Which of the lead-doped crystals that contain selenium has the wanted substitution energy

Among 10 lead-doped crystals that contain selenium, we look for one with a substitution energy of 1.0 eV, within 0.1 eV. The substitution energy is calculated for one candidate at a time with PBEsol in VASP 6.6.1.

The table below gives the distance to the site's neighbours for each candidate, taken from earlier calculations.

```
candidate    crystal structure                             defect  mean distance to neighbours (Å)
Ga3AgAs2Se2              P-4m2         Pb-doped, cell of 32 atoms                             2.76
Bi2SbSe3                 P-3m1         Pb-doped, cell of 24 atoms                             3.07
Cr2CdSe4                spinel         Pb-doped, cell of 28 atoms                             2.85
NaInSe2                   R-3m         Pb-doped, cell of 28 atoms                             2.90
Cu2ZnSnSe4               I-42m         Pb-doped, cell of 32 atoms                             2.86
GeSb2Te3Se                   –  Pb-doped, sheet, cell of 28 atoms                             3.14
InAgSe2                   R-3m         Pb-doped, cell of 28 atoms                             2.98
GaInSeS                      –  Pb-doped, sheet, cell of 36 atoms                             2.71
LaCuSeO                 P4/nmm         Pb-doped, cell of 32 atoms                             2.42
GaInCu2Se4                 I-4         Pb-doped, cell of 32 atoms                             2.87
```

Previous results for lead-doped crystals that contain selenium point to a pattern. Those with a larger distance to the site's neighbours tend to have a lower substitution energy, and this pattern steers the search.

First in line is Pb-doped GaInCu2Se4, with a result of 1.5 eV. The last result lies above the target, which calls for a larger distance to the site's neighbours. The candidate Pb-doped NaInSe2, at 2.90 Å, yields 1.0 eV. With this, the target of 1.0 eV is met within the tolerance, and the search among the crystals is over.